### Reaching a set surface energy in AlGaO3 (R-3) by varying the thickness of a film with (10-11) faces

I looked for the thickness of a film with (10-11) faces at which the surface energy of AlGaO3 (R-3) hits 1.620 J/m² (tolerance 0.002 J/m²), using MACE-MPA-0 in MACE. Runs are only available at 4.1, 8.1, 12.2 and 16.3 Å.

I started at 8.1 Å and got 1.584 J/m². Too low. With one point the direction is unclear, so a second run at 16.3 Å gives 1.625 J/m². 8.1 Å and 16.3 Å bracket the target, so 12.2 Å is next. It gives 1.621 J/m². Close enough to 1.620 J/m², so that ends the search after three runs.

The table lists every run from above in the order it was made.

| thickness (Å) | surface energy (J/m²) |
|---|---|
| 8.1 | 1.584 |
| 16.3 | 1.625 |
| 12.2 | 1.621 |